# Screening crystals of space group P6/mmm for a target density

The aim is to identify which of 11 crystals of space group P6/mmm has a density of 5.31 g/cm³, within 0.20 g/cm³. The density is calculated for one candidate at a time, using PBE in VASP. For all candidates, the mean atomic mass is available in advance. The values are as follows.

| candidate | mean atomic mass (u) |
|---|---|
| NbAl4Ga2 | 48.61 |
| Sn3C2 | 76.03 |
| Zr2TiS4 | 51.22 |
| Be2Cd | 43.48 |
| Hf3H8 | 49.41 |
| Na2C | 19.33 |
| Ho4S | 138.36 |
| RbV2 | 62.45 |
| Mg2ZnSe2S | 50.67 |
| ZrRuSi4 | 50.77 |
| AlH7 | 4.25 |

In earlier results for crystals of space group P6/mmm, those with a higher mean atomic mass have mostly shown a higher density. The search makes use of this relation when selecting candidates.

The search begins with ZrRuSi4. Its density is calculated to be 5.66 g/cm³. As the result is too high, a candidate with a lower mean atomic mass is taken next. For Be2Cd (43.48 u), the calculation gives 5.45 g/cm³. This crystal is therefore the one sought, and the search ends after two runs.